**The band gap of crystals of space group P3m1 and a search for a set value**

Which of 15 crystals of space group P3m1 has a band gap of 0.97 eV, within 0.10 eV? We calculate the band gap for one candidate at a time, using WC in FLEUR. Before these calculations, the structures had been relaxed with a different method, PBEsol.

We already know the mean atomic mass for all candidates. The table shows these values.

| candidate | mean atomic mass (u) |
|---|---|
| ScAlGaN3 | 30.61 |
| Mg4TeSeS2 | 45.99 |
| MnMoAsP | 64.20 |
| GaInN2 | 53.14 |
| TaNbVN3 | 61.14 |
| MgHgSe2 | 95.71 |
| Si3GeSn2 | 65.72 |
| ZrHfN2 | 74.43 |
| GaIn2As2P | 80.03 |
| ZrHfW2C2 | 110.24 |
| YScInN3 | 48.45 |
| ZrSiGe2 | 66.14 |
| SiSnC2 | 42.70 |
| Ga3AsP2 | 57.67 |
| ScAl2N3 | 23.49 |

Among crystals of space group P3m1, a higher mean atomic mass mostly goes with a smaller band gap. This is known from earlier results. It guided my choice.

1. First we calculate ScAlGaN3. It gives 2.52 eV.
2. This is too high. So we pick a crystal with a higher mean atomic mass: ZrSiGe2, with 66.14 u. It gives 0.00 eV.
3. Fitting a straight line to the last two results, we expect the target at a mean atomic mass of about 52.46 u. The best match left is GaInN2, with 53.14 u. This gives 0.29 eV.
4. The result is below the target. The next candidate should have a lower mean atomic mass. We choose SiSnC2, at 42.70 u. It gives 0.96 eV.

That matches the target of 0.97 eV within the tolerance. The search ends with this crystal.